The question is which of 14 crystals that contain sulfur has a maximum zone-centre phonon frequency without LO shift of 253.7 cm⁻¹, within 6.0 cm⁻¹. The maximum zone-centre phonon frequency without LO shift is calculated with PBE in VASP 6.6.1, one candidate at a time. Earlier calculations give the volume per atom of every candidate, listed below.

| candidate | structure | volume per atom (Å³) |
|---|---|---|
| CeSO | half-Heusler | 18.9 |
| Zr2HfTiS8 | P-42m | 20.2 |
| Mg4ZnS5 | C2/m | 17.6 |
| TaAgS3 | R3c | 20.7 |
| Cd2SeS | P-4m2 | 27.9 |
| CaZn2TeS2 | Imm2 | 26.6 |
| MgCdTeS | R3m | 29.4 |
| Pb3SeS2 | P3m1 | 36.6 |
| SrZrAg2S4 | Cmm2 | 22.7 |
| Cd4Te2SeS | Pm | 32.0 |
| HgS | zinc blende | 27.0 |
| BaSrSO | R3m | 24.9 |
| MnHgS2 | P3m1 | 24.4 |
| Sr3Se2S | P-6m2 | 30.3 |

To pick the next candidate, it helps that earlier results for crystals that contain sulfur show the maximum zone-centre phonon frequency without LO shift mostly falling as the volume per atom rises: a larger volume per atom tends to mean a lower maximum zone-centre phonon frequency without LO shift.

The first candidate is Cd4Te2SeS, and its maximum zone-centre phonon frequency without LO shift comes out as 242.5 cm⁻¹. That is too low, so a crystal with a smaller volume per atom comes next: Sr3Se2S, whose volume per atom is 30.3 Å³. It gives 256.4 cm⁻¹. This crystal matches 253.7 cm⁻¹ within tolerance, which ends the search.